# Screening crystals of space group P3m1 that contain carbon by shear modulus

We have 14 crystals of space group P3m1 that contain carbon. We want one with a shear modulus of 33 GPa, give or take 4 GPa. Each candidate is calculated in turn with SevenNet-l3i5 in SevenNet.

Earlier calculations give the volume per atom of each candidate. The table lists these values.

```
candidate    volume per atom (Å³)
Si7PbC8                    11.351
SrMg2CO                    15.995
NbVCN                      10.181
Ti3Mo3Si2C4                12.075
Si2GeSnC2                  15.581
Si5Ge2C3                   13.817
HfTiCN                     11.206
Hf3Nb3Al2C4                14.485
TiNb2CN2                   10.697
TaVMoC3                    10.286
TaNbVC3                    10.676
NbSi7C8                    10.924
Si7GeC8                    10.713
TiMo3CN3                   10.247
```

Among crystals of space group P3m1 that contain carbon, a larger volume per atom mostly goes with a lower shear modulus. Earlier results show this. It guides which candidate to try next.

1. We start with Si7GeC8. The result is 125 GPa.
2. The result is too high. Si2GeSnC2 has a larger volume per atom, namely 15.581 Å³. It comes out at 33 GPa.

This is the crystal we wanted. No further candidates are needed.